# Which of the crystals of space group R-3 meets the Debye temperature target

Among 15 crystals of space group R-3, one with a Debye temperature of 276.5 K, within 20.0 K, is sought. Each candidate gets its own PET-OMAD-S calculation in UPET. Each candidate and its volume per atom, computed earlier:

```
candidate   volume per atom (Å³)
Li2NbSbSe6                 21.61
MgSiSe3                    20.93
ZnCdC2O6                   10.33
ZnGeO3                      9.91
CaZnC2O6                   10.65
AlGaF6                     11.45
CaMgSi2O6                  11.15
MgTiSe3                    21.64
ZrCu2WO6                   11.11
CdSnO3                     13.01
Na2MoSiO6                   9.94
CaMgGe2O6                  12.26
MgSiO3                      8.85
LiTaO3                     11.10
Li2TaAsO6                   9.71
```

The choice follows earlier results for crystals of space group R-3: those with a larger volume per atom mostly have a lower Debye temperature.

The first candidate is CdSnO3. Its Debye temperature comes out as 343.1 K. That is too high, so the next candidate should have a larger volume per atom: MgSiSe3, with 20.93 Å³, which gives 315.3 K. Since the value is too high, MgTiSe3 is tried next for its larger volume per atom of 21.64 Å³. It gives 278.1 K. The search ends here, with this crystal as the answer.